Tuning the density of CuScO2 (P6_3/mmc) by biaxial strain in the (0001) plane

At which biaxial strain in the (0001) plane does the density of CuScO2 (P6_3/mmc) reach 4.52 g/cm³, within 0.01 g/cm³? We answer this with PET-OMat-S calculations in UPET 0.3.1. The choice of settings is limited to -1.6, -0.8, 0, +0.8 and +1.6 %.

The search begins at 0 %, with a result of 4.47 g/cm³. The value so far is too low. Since stretching a crystal usually lowers its density, the next run uses -0.8 %. It gives 4.52 g/cm³. This falls within the tolerance. The search is complete after two runs.